We seek the share of Zr replaced by Ru for which the gap between filled and empty levels of ZrO2 (P2_1/c) equals 2.322 eV within 0.080 eV. The calculations are done with HSE06 using the unnamed plane-wave code. Runs were possible only at the settings 0, 6.25, 12.5 and 25 %.

The starting point is 12.5 %. It gives 2.143 eV. The value is too low. A single run cannot show the trend, so we also run at 6.25 %. That gives 2.331 eV. The result is within the tolerance. No further runs are needed. The exact target of 2.322 eV would lie at roughly 6.55 %, by interpolation between the runs.